### Finding the biaxial strain in the (0001) plane at which ZnAu4 (R-3m) reaches a chosen strain normal to the plane

At what biaxial strain in the (0001) plane does the strain normal to the plane of ZnAu4 (R-3m) come to 1.37 %, within 0.30 %? Calculations with MACE-MPA-0 in MACE will settle this. We should keep in mind that runs can only be made at the following settings: -2.4, -1.2, +1.2 and +2.4 %.

We begin at -2.4 % and obtain 3.04 %. The value so far is too high. Since a crystal that is stretched in a plane usually gets thinner across it, the next setting should lie on the side this indicates, and so we take -1.2 %, which gives 1.49 %. With this the target of 1.37 % is reached within the tolerance, and the search ends after two runs.